Worked exercise: using r2SCAN in the unnamed plane-wave code, determine the pressure for which the density of Se (P3_121) equals 4.66 g/cm³ to within 0.06 g/cm³. Runs are available at 0, 0.3, 0.7, 1.5, 3, 4.5, 5, 7.5, 10 and 15 GPa only, so the answer must be sought among these settings.

A first calculation at 0 GPa yields 4.48 g/cm³. Our value is too low at this stage. Since pressure raises the density, the next setting to try is 3 GPa, and it gives 5.34 g/cm³. A linear estimate from the last two runs puts the target at roughly 0.63 GPa. The nearest setting we can use is 0.7 GPa, and there the result is 4.77 g/cm³. Drawing a straight line through the two most recent results, we expect the target near 0.26 GPa. We therefore run at 0.3 GPa, the closest setting to hand, and obtain 4.62 g/cm³. We are within the tolerance, so the search is complete.